For ZrSe3 (single layer), we search for the biaxial strain in its plane that gives a band gap of 0.62 eV within 0.03 eV, using LDA in SIESTA. A run is possible at 0, +1.2, +2.4 and +4.8 %, and at no setting in between or beyond.

The search begins at +2.4 %, which gives 0.37 eV. Since the value is too low and one run gives no direction, the next run goes to +4.8 %. It returns 0.61 eV. That matches the target of 0.62 eV within the tolerance, and the search ends after two runs.